The task in this exercise is to find the strain along [001] under uniaxial stress that brings the volume per atom of BN (zinc blende) to 5.959 Å³, to within 0.007 Å³, using PBEsol as implemented in Quantum ESPRESSO 7.5. Calculations are available only at the following settings: 0, +1.2, +2.4 and +3.6 %.

At 0 %, the first result is 5.868 Å³. Recall that stretching a crystal usually gives it more volume. The value so far being too low, the next run takes +1.2 %, and the result is 5.913 Å³.

Next, a straight line through the two latest points suggests about +2.4 %. The nearest available choice, +2.4 %, yields 5.959 Å³. With this result inside the tolerance, the search ends after three runs.